The strain along [0001] under uniaxial stress at which LuF3 (P-3m1) reaches a chosen minimum direct gap

This section determines the strain along [0001] under uniaxial stress for which LuF3 (P-3m1) attains a minimum direct gap of 7.303 eV, to within 0.010 eV, using r2SCAN calculations in GPAW. Only the settings -3.6, -2.4, -1.2 and 0 % are available for the runs.

Starting at 0 %, the calculation returns 7.382 eV. With the first run at an extreme setting and its value too high, all remaining choices lay on one side. Of these, -2.4 % was taken next. Its result was 7.269 eV.

Drawing a straight line through the last two runs places the target near -1.7 %. The closest setting that can be used is -1.2 %, and there the result is 7.332 eV. Between the neighbouring settings -2.4 % and -1.2 %, the result passes through the target of 7.303 eV, but neither setting itself lies within the tolerance. A straight line between their results suggests the target would be reached at about -1.8 %. The closest actual result is that of -1.2 %, namely 7.332 eV.